Locating a crystal with a given formation energy among crystals that contain titanium

The search is among 14 crystals that contain titanium. The target is a formation energy of -1.78 eV/atom, within 0.10 eV/atom. Calculations are made singly, with SevenNet-l3i5 in SevenNet.

Earlier calculations give the following values of mean nearest-neighbour distance for the candidates.

| candidate | structure | mean nearest-neighbour distance (Å) |
|---|---|---|
| Hf3TiO8 | P-43m | 1.999 |
| Ti3Co2Si3 | Cmcm | 2.364 |
| HfTiF6 | Fm-3m | 2.026 |
| TiTaO4 | Cmmm | 2.018 |
| TiTaNbSi3 | I4mm | 2.562 |
| TiNbAl2Ru4 | R-3m | 2.633 |
| Sc2TiBiO6 | R3 | 2.059 |
| HfTi2N3 | P2/m | 2.162 |
| TiTaCo6 | P-6m2 | 2.502 |
| ZrTiSi2 | Pmn2_1 | 2.548 |
| TiTa2Mo2C5 | I4/mmm | 2.163 |
| TiTa2CrW2 | C2/m | 2.709 |
| Ba2HfTiO6 | Amm2 | 2.145 |
| Ca2ZrTiO6 | C2/m | 2.067 |

The choice is guided by earlier results for crystals that contain titanium. In these, a larger mean nearest-neighbour distance mostly went with a higher formation energy.

The first candidate is Ca2ZrTiO6. Its formation energy comes out as -3.17 eV/atom. This is too low. So a crystal with a larger mean nearest-neighbour distance is taken next: Ti3Co2Si3, with 2.364 Å. It gives -0.84 eV/atom. From a straight line through the last two results, about 2.244 Å is expected for the mean nearest-neighbour distance. TiTa2Mo2C5 is nearest among those left, with 2.163 Å. It gives -0.43 eV/atom. Against the rule of thumb, TiTa2Mo2C5 led away from the target. Clearly, the mean nearest-neighbour distance does not decide everything. Further candidates are tried. A smaller mean nearest-neighbour distance is called for, as the last value was too high. For Ba2HfTiO6, with a mean nearest-neighbour distance of 2.145 Å, the calculation gives -3.24 eV/atom. The result is too low. A larger mean nearest-neighbour distance is therefore sought. HfTi2N3 is chosen (2.162 Å), and it gives -1.76 eV/atom. With this crystal, the search is complete after five runs.